## Finding the share of Nb replaced by Ta that gives NbBi (I4_1md) a chosen volume per atom

For NbBi (I4_1md) I look for the share of Nb replaced by Ta at which the volume per atom comes to 22.780 Å³, within 0.009 Å³, using PBEsol calculations in SIESTA. For this question I work with the settings 0, 25, 50, 75 and 100 % only, because those are the ones at which a run can be done.

At 100 % I obtain 22.643 Å³.
My first run used a setting at one end of the range, and the value came out too low. That leaves settings on one side only, so I try 75 % next, which gives 22.689 Å³.
A linear estimate based on the last two runs points to about 26 %. At 25 %, the nearest available setting, the result is 22.781 Å³.
The result lies within the tolerance of the target, so I am done after three runs.